Finding a crystal with a given band gap among crystals of space group Cm

Among 14 crystals of space group Cm, I searched for one whose band gap is 0.40 eV to within 0.10 eV. Each candidate was calculated separately with LDA in Quantum ESPRESSO 7.5. I took the structures from an earlier relaxation at the PBE level. I list the candidates with their mean atomic mass, which was available before the search.

| candidate | mean atomic mass (u) |
|---|---|
| In2Cd3SiO8 | 51.6 |
| CoNi6PdSi4Ge4 | 57.5 |
| Y2Sc3InN6 | 42.6 |
| Ga3InO6 | 42.0 |
| TaNbAg2O6 | 58.6 |
| TaNbAsP | 94.9 |
| Zn3Be3Se2S4 | 42.4 |
| Cd2CuGeO4 | 53.1 |
| Y2SiGeO7 | 35.5 |
| Sc2AlGaIn2N6 | 41.7 |
| GaIn5As6 | 91.1 |
| Cu2BrCl | 60.6 |
| MgIn2Cd2SiO8 | 45.3 |
| Si3Ge5 | 55.9 |

Among crystals of space group Cm, earlier results indicate that a higher mean atomic mass usually comes with a smaller band gap. This tells me which candidate to try. My first calculation was for GaIn5As6. It gave 0.00 eV. To bring the value up, I picked Cu2BrCl, with a lower mean atomic mass (60.6 u), and got 0.34 eV. This is the crystal the search was meant to find, and no further candidates need checking.